We seek, among 14 crystals that contain aluminium, a crystal whose band gap is 5.29 eV, to within 0.20 eV. Candidates are calculated one after another with LAK in VASP. A separate relaxation with PBEsol supplied the crystal structures.

The following table gives the known mean atomic mass of each candidate.

| candidate | structure | mean atomic mass (u) |
|---|---|---|
| AlIn2AsP2 | P3m1 | 65.58 |
| ZrAlAu | Imma | 105.06 |
| AlGaPN | Pmm2 | 35.42 |
| AlN | wurtzite | 20.49 |
| Al4Bi2SbP | I-42m | 84.83 |
| ScAl3In2N6 | P31m | 36.63 |
| Sc3Al2N5 | R-3m | 25.89 |
| AlPtW6 | Pm-3 | 165.64 |
| Lu3AlO6 | Pm | 64.79 |
| AlCu | P4/mmm | 45.26 |
| MgAlGaO4 | R3m | 26.43 |
| LaAlO3 | R-3c | 42.78 |
| Be2AlRh3 | P-3m1 | 58.96 |
| AlAgO2 | R-3m | 41.71 |

Among crystals that contain aluminium, a higher mean atomic mass has in earlier results mostly gone together with a smaller band gap. The search draws on this tendency.

We begin with AlCu, which gives 0.00 eV. This is too low, so a crystal with a lower mean atomic mass comes next. It is AlN, with a mean atomic mass of 20.49 u, and it gives 5.34 eV. This meets the target of 5.29 eV within the tolerance. The crystal sought has been found after two runs.